The question here is at which share of Y replaced by Sc the lattice parameter c of YB2 (P6/mmm) reaches 3.87 Å, within 0.02 Å. We answer it with r2SCAN calculations in VASP. The available settings for this search are 0, 25, 50, 75 and 100 %, so the answer has to be taken from these alone.

The first run, at 100 %, gives 3.54 Å. The starting setting was at one end of the range, and the value it produced is too low. This leaves only settings on one side to try. We therefore continue with 50 %, which yields 3.71 Å.

From a straight line through the latest two values, the target falls at roughly 3 %. Running the nearest setting, 0 %, gives 3.87 Å. The search is therefore complete after three runs.